The aim is to establish, by PBEsol calculations in VASP, the biaxial strain in the (001) plane at which the band gap of BaTe2 (I4/mcm) equals 0.370 eV to within 0.008 eV. Calculations can only be run at the following settings: -1, 0, +1 and +2 %.

We began at 0 %, which gives 0.267 eV. The value is below the target. With only one point the direction is unknown, so we tried +1 %, which gives 0.322 eV. A straight line through the last two runs reaches the target at about +1.9 %. The nearest available setting is +2 %, which gives 0.370 eV. That is close enough to the target, and the search stops at this point.